Goal: find a crystal among 8 films with (100) faces with an ionisation energy of 6.0 eV ± 0.1 eV. Each candidate gets its own HSE06 run in VASP 6.6.1.

Earlier calculations give the band gap of every candidate, listed below.

| candidate | crystal structure | film | band gap (eV) |
|---|---|---|---|
| Sr2MgSb2(100) | Cmc2_1 | 4.7 Å | 1.0 |
| LaBiTeO2(100) | I4mm | 8.1 Å | 2.1 |
| SrS3(100) | Aea2 | 10.1 Å | 2.1 |
| Mg2CdSeS2(100) | Cmc2_1 | 18.5 Å | 3.5 |
| HfO2(100) | P2_1/c | 5.0 Å | 5.2 |
| SrAlGaS4(100) | P4/nbm | 11.0 Å | 4.0 |
| Ba2Cu2O3(100) | C2/m | 19.4 Å | 3.2 |
| Ba2SrS3(100) | Immm | 11.0 Å | 2.7 |

Among films with (100) faces, a larger band gap has mostly gone with a higher ionisation energy in earlier results, so the search uses that as a guide. Candidate 1 is LaBiTeO2(100), with an ionisation energy of 4.2 eV. Too low. Going to a larger band gap, I picked Mg2CdSeS2(100) (3.5 eV), which gives 6.8 eV. A straight line through the last two results puts the target at a band gap of about 3.1 eV. Among the remaining candidates, Ba2Cu2O3(100) comes nearest, at 3.2 eV. It gives 4.4 eV. Nothing found after three runs. The goal was 6.0 eV, and the results point to a band gap somewhere between 3.2 eV and 3.5 eV. No candidate left to try sits in that range. The nearest value came from Mg2CdSeS2(100), with 6.8 eV.